The question here is which biaxial strain in the (001) plane brings the mean nearest-neighbour distance of Na2GeO3 (Cmc2_1) to 1.954 Å, within 0.001 Å. I ran PBEsol in SIESTA to find it. The available runs cover 0, +0.75, +1.5 and +2.25 % and nothing in between.

The first run, at 0 %, gives 1.945 Å.

With the value too low, I used what is known from physics: stretching a crystal usually moves its atoms apart. That pointed me to +0.75 %, and the run gave 1.954 Å. This lies close enough to the target of 1.954 Å, and I stopped after two runs.